Shear modulus across crystals of space group I-4m2: locating a match

Which of 9 crystals of space group I-4m2 has a shear modulus of 141 GPa, within 3 GPa? Candidates are calculated one by one with MACE-MPA-0+D3(BJ) in MACE 0.3.16.

For each candidate, earlier calculations have already given the volume per atom:

| candidate | volume per atom (Å³) |
|---|---|
| AlGa4P5 | 20.221 |
| ZrHfO4 | 14.425 |
| AlGa4Sb5 | 28.735 |
| Y5Sc3In4N12 | 13.143 |
| AlGa4As5 | 22.835 |
| ScTaO4 | 13.300 |
| LuTaO4 | 14.256 |
| Mg2Zn3O5 | 12.030 |
| TaNbB2O8 | 8.991 |

The choice rests on earlier results for crystals of space group I-4m2. There, the shear modulus is mostly lower where the volume per atom is larger.

The first candidate is AlGa4P5. Its shear modulus comes out as 41 GPa.

To bring the value up, the next candidate has a smaller volume per atom: TaNbB2O8 (8.991 Å³). It returns 141 GPa.

The search ends here, after two runs. This crystal is the one sought.